**Setting the electronic permittivity of BaSrTi2O6 (P4mm) by biaxial strain in the (001) plane**

This search finds the biaxial strain in the (001) plane that gives BaSrTi2O6 (P4mm) an electronic permittivity of 6.428, within 0.020. Each run is a PBEsol calculation in VASP. The accessible settings are limited to -0.8, 0, +0.8 and +1.6 %.

Run one, at 0 %: 6.303. One run cannot show the direction for a value below the target. A run at −0.8 % is added and gives 6.181. A straight line through the two latest results meets the target near +0.82 %, so the next run uses +0.8 % and gives 6.415. The result lies close enough to 6.428, within the tolerance, and the search is complete.